The goal is a mean nearest-neighbour distance of 1.9331 Å for RuO2 (rutile), within 0.0006 Å. We look for the pressure that gives it. The runs use PBEsol in CP2K 2026.2. The catch is that runs exist for 0, 1.5, 3 and 4.5 GPa and for nothing in between.

We start at 4.5 GPa. The result is 1.9295 Å. The value came out too low. What we know is that pressure usually brings the atoms closer together. So 1.5 GPa is the sensible next step. It gives 1.9373 Å.

The last two runs define a straight line. That line reaches the target around 3.1 GPa. So we go to 3 GPa, which gives 1.9333 Å. This meets the target 1.9331 Å within the tolerance. No more runs are needed.

All the runs are collected in the table that follows. The order is the order in which they were made.

\begin{tabular}{lr}
\hline
pressure (GPa) & mean nearest-neighbour distance (Å) \\
\hline
4.5 & 1.9295 \\
1.5 & 1.9373 \\
3 & 1.9333 \\
\hline
\end{tabular}